Out of 9 crystals of two elements, which one has a minimum direct gap of 8.164 eV, within 0.400 eV? We calculate minimum direct gap one candidate at a time with HSE06+D3 in VASP.

What we do know up front is the mean atomic mass of every candidate:

| candidate | mean atomic mass (u) |
|---|---|
| MgCl2 (R-3m) | 31.7 |
| SiF4 (C2/c) | 20.8 |
| Sb2S3 (Pnma) | 67.9 |
| Bi2Te3 (R3m) | 160.2 |
| SF6 (Im-3m) | 20.9 |
| Sb2Te3 (R-3m) | 125.3 |
| GeF4 (C2/c) | 29.7 |
| MoSe2 (R3m) | 84.6 |
| CF4 (C2/c) | 17.6 |

Earlier results for crystals of two elements show that those with a higher mean atomic mass mostly have a smaller minimum direct gap. We can use that to guide the choice.

We begin with Sb2Te3 and get a minimum direct gap of 0.373 eV. This is too low. A crystal with a lower mean atomic mass is next. This is GeF4, with a mean atomic mass of 29.7 u. It gives 8.343 eV. This one meets the target of 8.164 eV within the tolerance, which makes it the crystal we were after.